The task is to find the shear strain between [100] and [001] that brings the mean nearest-neighbour distance of Fe4Co3Ni (P4/mmm) to 2.4677 Å, within 0.0010 Å. Each run is a calculation with MEAM in LAMMPS. Only the settings 0, +1.12, +2.25 and +3.38 % can be computed. Values between them are not available.

The first run, at +1.12 %, gives 2.4580 Å. The value is too low, but one run gives no direction. A further run at +3.38 % is needed. It yields 2.4389 Å. Drawing a straight line through the last two points, we expect the target near 0.0 %. The run at 0 %, the nearest setting, gives 2.4675 Å. This is within the tolerance. No further run is needed.